## Finding the strain along [111] under uniaxial stress that gives ZrSO (P2_13) the wanted volume per atom

Task: find the strain along [111] under uniaxial stress at which the volume per atom of ZrSO (P2_13) reaches 15.71 Å³, within 0.01 Å³. We answer this with PET-MAD-S 1.6 calculations in UPET. Pick the setting from this list: -0.75, 0, +0.75 and +1.5 %. Other values cannot be run.

At 0 %, the first run gives 15.63 Å³. The current value is too low. Because stretching a crystal usually gives it more volume, the next setting is +0.75 %. This run gives 15.67 Å³.

We draw a straight line through the last two results. It meets the target at about +1.50 %. We run at +1.5 %, the closest setting we have, and get 15.72 Å³. The result is within the tolerance. The search is done.